The question is at which strain along [1-100] under uniaxial stress the density of GaIn5Se5S (P3m1) reaches 5.242 g/cm³, within 0.006 g/cm³. I answer it with PBE+D3(BJ) calculations in Quantum ESPRESSO 7.5. My runs are limited to -1.5, 0, +1.5 and +3 %.

At 0 % the result is 5.293 g/cm³. It is known that stretching a crystal usually lowers its density. The value I have is too high, so I stepped to +3 % on the appropriate side and obtained 5.227 g/cm³.

The runs at 0 % and +3 % bracket the target. The next run, at +1.5 %, gives 5.259 g/cm³. Conclusion: no available setting gives 5.242 g/cm³ within tolerance. The results for +1.5 % and +3 %, which sit next to each other, fall on either side of it. +3 % comes closest with 5.227 g/cm³. Interpolating linearly between the two, I expect the target at about +2.3 %.